I looked for the isotropic strain that gives CsVO3 (cubic perovskite) a band gap of 0.12 eV, allowing 0.01 eV either way. The calculations use r2SCAN in the unnamed plane-wave code. The available runs cover -5.12, -0.74, 0 and +0.98 % and nothing in between.

Starting at 0 %, I obtain 0.09 eV. The value is too low. With a single run I cannot tell the direction, so I make a second run at -0.74 %, which gives 0.06 eV. By a linear estimate from the last two runs, the target lies near +0.74 %. I run the closest available setting, +0.98 %, and get 0.12 eV. This lies close enough to the target of 0.12 eV, and I stopped after three runs.

Each run discussed in this entry appears in the following table, in the order it was made.

```
strain (%),band gap (eV)
0,0.09
-0.74,0.06
0.98,0.12
```